There are 8 crystals that contain zirconium to choose from. We want one with a c-axis Drude plasma energy of 6.213 eV, give or take 0.100 eV. Each candidate is calculated in turn with r2SCAN in the unnamed plane-wave code.

Past calculations have worked out the volume per atom for each of these crystals. The table below collects them.

\begin{tabular}{lrr}
\hline
candidate & structure & volume per atom (Å³) \\
\hline
Zr2TiZn & P4/mmm & 19.528 \\
Zr2Hf2C & P4/mmm & 19.316 \\
ZrPtRuSi2 & I-4m2 & 15.557 \\
Zr3C2 & P-3m1 & 15.739 \\
Zr2Ga & I4/mcm & 20.341 \\
ZrWSi2 & P-6m2 & 17.330 \\
ZrHfN2 & R-3m & 11.835 \\
ZrS & P4/nmm & 18.024 \\
\hline
\end{tabular}

Earlier results give a useful hint, at least for crystals that contain zirconium. The volumes per atom and c-axis Drude plasma energies mostly move in opposite directions. So a candidate with a larger volume per atom likely has a lower c-axis Drude plasma energy. We start with ZrWSi2. The result is 4.811 eV. The result is below the target. We turn to a crystal with a smaller volume per atom: ZrPtRuSi2, at 15.557 Å³. Its result is 6.028 eV. That is too low. So the next crystal should have a smaller volume per atom. We pick ZrHfN2, with 11.835 Å³. It gives 7.148 eV. The search has not found the crystal it was after. Its volume per atom should be between 11.835 Å³ and 15.557 Å³, judging by the results so far and by the rule that steered the search. None of the candidates not yet tried lies there. The nearest result was for ZrPtRuSi2, at 6.028 eV.